# Finding the biaxial strain in the (100) plane that gives Zr5CN4 (C2/m) a chosen mean nearest-neighbour distance

Here the biaxial strain in the (100) plane serves as the setting to be tuned. The goal is a mean nearest-neighbour distance of 2.2751 Å for Zr5CN4 (C2/m), within 0.0007 Å, as calculated with PBEsol in Quantum ESPRESSO. Runs could be carried out at -0.8, 0, +0.8 and +1.6 % and at no other setting.

The search begins at 0 %, which gives 2.2700 Å.

The value obtained so far was too low. It is known that stretching a crystal usually moves its atoms apart. The next run therefore used +0.8 %, on the side this points to. It gave 2.2747 Å.

This value is within the tolerance. The search ends after two runs.